The aim was a mean nearest-neighbour distance of 2.40 Å for NiCu (R-3m), within 0.01 Å, by varying the strain along [1-100] under uniaxial stress. Calculations used LDA in Quantum ESPRESSO 7.5. Only -2.4, -1.6, -0.8 and 0 % are available as settings for the runs.

Starting at 0 %, we obtain 2.44 Å. It is known that stretching a crystal usually moves its atoms apart. The result so far was too high, so the next setting was -1.6 %. This gave 2.42 Å. We went further in the same direction, to -2.4 %. This gives 2.40 Å. The search ends at -2.4 %, which gives 2.40 Å. This took three runs.